This page tracks a search for the strain along [010] under uniaxial stress that brings the uniaxial stress of PtRu7 (Fmm2) to -11.935 GPa within 1.000 GPa, with each run done in VASP at the r2SCAN level. Only the settings -2, -1, +1 and +2 % are available for runs, so the search is limited to these.

A first run at -1 % comes out at -6.017 GPa. Our current value is too high. Physics points the way here: more stretching needs more tensile stress. Following that, we moved to -2 % and obtained -12.143 GPa. This lies within the tolerance of the target, so the search ends here, after two runs. If we interpolate between the runs, the value would be exactly -11.935 GPa at roughly -1.97 %.